**A crystal with a chosen change in volume per atom among chlorine-doped crystals**

To identify which of 11 chlorine-doped crystals has a change in volume per atom of 5.01 % within 0.30 %, we calculate the candidates one at a time with PBE in Quantum ESPRESSO.

The following table gives the distance to the site's neighbours of each candidate as obtained in earlier calculations.

```
candidate	crystal structure	defect	mean distance to neighbours (Å)
MgCdTe2	P3m1	Cl-doped, cell of 36 atoms	3.04
Ba2CuSeO2	P4/mmm	Cl-doped, cell of 24 atoms	2.25
Ag2O	Pn-3m	Cl-doped, cell of 24 atoms	2.46
Hf2CN	P4/mmm	Cl-doped, cell of 32 atoms	2.53
Ba2ZrTiO6	P4mm	Cl-doped, cell of 40 atoms	2.49
SrAg4PbO4	C2	Cl-doped, cell of 30 atoms	2.59
Cd2SeS	P3m1	Cl-doped, cell of 36 atoms	2.88
Ti3CN2	P-3m1	Cl-doped, cell of 24 atoms	2.39
PbTiO3	P4mm	Cl-doped, cell of 30 atoms	2.45
PbS	rock salt	Cl-doped, cell of 32 atoms	3.14
Mo4BP2C	P-3m1	Cl-doped, cell of 32 atoms	2.74
```

The choice follows a trend from earlier results for chlorine-doped crystals: those with a larger distance to the site's neighbours mostly show a smaller change in volume per atom.

The first candidate, Cl-doped Mo4BP2C, gives 1.48 %. This is too low, so we turn to a crystal with a smaller distance to the site's neighbours: Cl-doped Ti3CN2, with 2.39 Å, gives 4.99 %. This crystal therefore matches the target of 5.01 %, and the search stops after two runs.